Screening crystals that contain tin by bulk modulus

To find which of 10 crystals that contain tin reaches a bulk modulus of 52.78 GPa within 3.00 GPa, calculations with PET-OMAD-S in UPET are made candidate by candidate.

Listed below is the mean nearest-neighbour distance of each candidate, taken from earlier calculations.

| candidate | structure | mean nearest-neighbour distance (Å) |
|---|---|---|
| ZrHf3Ni4Sn4 | P-43m | 2.62 |
| LiMgRhSn | F-43m | 2.74 |
| SnPb5Se2S4 | C2/m | 2.94 |
| Sn3Pb | Cu3Au type | 3.38 |
| GaSn2N | P6_3/mmc | 2.59 |
| Si5Sn3 | R3m | 2.45 |
| Cd6Sn2TeSe7 | Pm | 2.82 |
| Si4Ge2SnC3 | Cm | 2.01 |
| MgSnN2 | R3m | 2.05 |
| Cd2Sn2AsP3 | Cm | 2.52 |

Earlier results for crystals that contain tin show that those with a larger mean nearest-neighbour distance mostly have a lower bulk modulus, which guides the choice among these candidates.

First comes LiMgRhSn, with a bulk modulus of 91.60 GPa. Since the result is too high, the next candidate has a larger mean nearest-neighbour distance. This is Sn3Pb, at 3.38 Å, and it gives 50.76 GPa. Since this is within the tolerance of the target value, this crystal is the one that was looked for, found after two runs.